# Tuning the mean nearest-neighbour distance of ZnSe (zinc blende) through the biaxial strain in the (111) plane

The question here is at which biaxial strain in the (111) plane the mean nearest-neighbour distance of ZnSe (zinc blende) reaches 2.450 Å, within 0.001 Å, and we answer it with PBE+D3(BJ) calculations in GPAW 26.7.0. What we have to work with is a fixed set of settings, namely 0, +1, +2 and +3 %.

The first run is at +3 %, and it comes out at 2.455 Å. The value so far is too high, and since stretching a crystal usually moves its atoms apart, the next setting to try is +2 %, which gives 2.453 Å. The step was in the right direction but too small. At +1 %, further on, we get 2.450 Å. That result is within the tolerance, and the search ends.